Calculations with PBE, run in VASP 6.6.1, are made one candidate at a time to find which of 13 films with (010) faces that contain phosphorus reaches a minimum direct gap of 1.58 eV, within 0.06 eV.

The mean nearest-neighbour distance of each candidate is known from earlier calculations and is listed below.

<table>
<tr><th>candidate</th><th>crystal structure</th><th>film</th><th>mean nearest-neighbour distance (Å)</th></tr>
<tr><td>Al3GaAs3P(010)</td><td>Cm</td><td>4.0 Å</td><td>2.371</td></tr>
<tr><td>Al4GaAsP4(010)</td><td>Cm</td><td>7.9 Å</td><td>2.360</td></tr>
<tr><td>AlGaTlP3(010)</td><td>Imm2</td><td>4.0 Å</td><td>2.357</td></tr>
<tr><td>Al2GaIn2P5(010)</td><td>Cm</td><td>4.0 Å</td><td>2.352</td></tr>
<tr><td>Al2Ga4Sb4AsP(010)</td><td>–</td><td>9 Å, P at the surface</td><td>2.554</td></tr>
<tr><td>Al3SbAsP(010)</td><td>Imm2</td><td>4.1 Å</td><td>2.414</td></tr>
<tr><td>AlIn2SbP2(010)</td><td>Imm2</td><td>4.3 Å</td><td>2.488</td></tr>
<tr><td>AlGa2P3(010)</td><td>–</td><td>12 Å, P at the surface</td><td>2.360</td></tr>
<tr><td>Ca4AsPI2(010)</td><td>C2/m</td><td>6.5 Å</td><td>2.914</td></tr>
<tr><td>Ga3As2P(010)</td><td>Imm2</td><td>12.0 Å</td><td>2.413</td></tr>
<tr><td>Al4SbAsP2(010)</td><td>Cm</td><td>10.1 Å</td><td>2.412</td></tr>
<tr><td>AlGa2AsP2(010)</td><td>–</td><td>12 Å, As at the surface</td><td>2.375</td></tr>
<tr><td>Al4AsP3(010)</td><td>Cm</td><td>3.9 Å</td><td>2.320</td></tr>
</table>

Within films with (010) faces that contain phosphorus, those with a larger mean nearest-neighbour distance have mostly shown a smaller minimum direct gap in earlier results, and this guides the search.

The search begins with Ca4AsPI2(010). Its minimum direct gap is 0.73 eV. This is too low, so a crystal with a smaller mean nearest-neighbour distance is tried next: AlIn2SbP2(010), whose mean nearest-neighbour distance is 2.488 Å. It gives 0.87 eV. Too low. A smaller mean nearest-neighbour distance should help, so Al4AsP3(010) (2.320 Å) comes next and yields 2.28 eV. A linear estimate from the last two results places the target near a mean nearest-neighbour distance of 2.403 Å. The closest remaining candidate is Al4SbAsP2(010) (2.412 Å), which yields 0.91 eV. Next comes Al3GaAs3P(010), whose mean nearest-neighbour distance of 2.371 Å is closest to the linear estimate of 2.367 Å. Its result is 2.04 eV. A linear estimate based on the last two results points to a mean nearest-neighbour distance of about 2.388 Å, and AlGa2AsP2(010), the nearest remaining candidate at 2.375 Å, yields 1.66 eV. No match was found. The expected mean nearest-neighbour distance lies between 2.375 Å and 2.412 Å, based on the results collected and on the rule that steered the search. None of the candidates not yet tried falls inside this interval. The one that came closest was AlGa2AsP2(010), with 1.66 eV.